The question here is at which pressure the density of Al2Co (P-3m1) reaches 4.84 g/cm³, to within 0.01 g/cm³. We answer it with PBEsol calculations in VASP 6.6.1. The set of possible runs is fixed: 0, 2, 4 and 8 GPa.

A first calculation at 8 GPa yields 4.97 g/cm³.

The value so far is too high. Since pressure raises the density, the next run moves to 4 GPa, which gives 4.84 g/cm³. That meets the target: at 4 GPa, the value is 4.84 g/cm³, close enough to 4.84 g/cm³, after two runs in all.